Among 11 crystals of two elements, one with a density of 5.02 g/cm³, to within 0.40 g/cm³, is sought. Each candidate is calculated in turn with PBE in the unnamed plane-wave code. Below, each candidate is listed with its known mean atomic mass.

```
candidate	structure	mean atomic mass (u)
Zr2C3	P-3m1	43.70
AuS2	Pnnm	87.03
TaH5	Immm	31.00
SbSe2	F-43m	93.23
BSe2	cubic Laves	56.25
OsH3	P6_3/mmc	48.31
Ta3N2	P-6m2	114.17
Si3N2	P4mm	22.45
Be2H	CdI2 type	6.34
InW4	P6/mmm	170.04
BeTe2	CdI2 type	88.07
```

The choice among crystals of two elements is guided by earlier results. Within crystals of two elements, a higher mean atomic mass mostly comes with a higher density. For Ta3N2, the first candidate, the density comes out as 14.71 g/cm³. The result exceeds the target. Si3N2, whose mean atomic mass is lower at 22.45 u, follows and gives 3.08 g/cm³. By a straight line through the two latest results, the target lies near a mean atomic mass of 37.75 u. The nearest remaining candidate is Zr2C3, with 43.70 u, which gives 6.25 g/cm³. The last two results, joined by a straight line, point to a mean atomic mass of about 35.45 u. TaH5, at 31.00 u, is the closest left and gives 5.29 g/cm³. This crystal meets the target of 5.02 g/cm³, so the search stops here.